Finding which of the 14 crystals that contain carbon has a Young's modulus of 433 GPa, within 10 GPa, meant calculating the candidates one after the other, which I did with MACE-MPA-0 in MACE. Earlier calculations give the volume per atom for every candidate, and I have collected these in the following table.

```
candidate	structure	volume per atom (Å³)
LaC6	P6_3/mmc	10.8
Cr2Mo2CN3	P-6m2	9.3
Si11C	P3m1	18.9
Si4GeC	P3m1	17.4
Zr2Hf4C3N3	Cm	12.2
LaScCO	R3m	15.3
Ti4Al2PC	P-3m1	15.0
Mn3AlC	Pm-3m	11.3
Ta5NbC2N	P1	13.9
TiTaC2	P4/mmm	10.7
TaV4C5	I4/mmm	9.5
Ge2SnC3	P3m1	14.0
TaW2Mo3C6	P3m1	10.5
Nb5C6	P6_3/mcm	12.1
```

Since earlier results for crystals that contain carbon show that a larger volume per atom mostly comes with a lower Young's modulus, I let this guide the choice. The first candidate was Ge2SnC3, with a Young's modulus of 176 GPa. To bring the value up, the next candidate needed a smaller volume per atom, so I took Cr2Mo2CN3 (9.3 Å³), which gave 448 GPa. The last two results, joined by a straight line, point to a volume per atom of about 9.6 Å³. Among the remaining crystals TaV4C5 is closest, with 9.5 Å³, and it gave 485 GPa. Contrary to the rule of thumb, TaV4C5 took the value further from the target, which shows that the volume per atom does not decide everything. The search went on nonetheless. Since the result was above the target, I moved to TaW2Mo3C6, with a larger volume per atom of 10.5 Å³, and got 433 GPa. That makes this crystal the one being looked for, and the search stops here.